# Finding a target electron affinity among films that contain arsenic

Which of 11 films that contain arsenic has an electron affinity of 4.984 eV, within 0.040 eV? The electron affinity is calculated for one candidate at a time with r2SCAN in GPAW 26.7.0. The geometries used here come from an earlier relaxation with PBE.

The table lists the band gap of each candidate, taken from earlier calculations.

| candidate | crystal structure | film | band gap (eV) |
|---|---|---|---|
| LiBeAs(100) | – | 9 Å, Li at the surface | 1.4 |
| AlGa5As6(010) | Cm | 18.3 Å | 1.2 |
| Ga2BAs3(100) | Imm2 | 7.6 Å | 0.8 |
| Al3GaAs3P(010) | Cm | 6.0 Å | 0.6 |
| Ga5SbAs4(010) | Cm | 6.2 Å | 0.5 |
| AlGa2In3As3P3(10-10) | P31m | 18.5 Å | 1.1 |
| CdSiAs2(11-20) | – | 8 Å, As at the surface | 0.5 |
| Al2GaAs3(100) | Imm2 | 10.2 Å | 1.1 |
| GaIn2As2P(11-20) | P3m1 | 6.3 Å | 0.8 |
| GaAs(110) | zinc blende | 4.1 Å | 1.8 |
| GaInAs2(11-20) | P3m1 | 6.3 Å | 1.1 |

For films that contain arsenic, the electron affinity mostly falls as the band gap rises. Earlier results show this. The choice of the next candidate follows it.

The first run is for Al2GaAs3(100). Its electron affinity is 4.347 eV. The value falls short. Moving to a smaller band gap, the next candidate is Al3GaAs3P(010) (0.6 eV). It gives 4.991 eV. This crystal is the match. The search took two runs.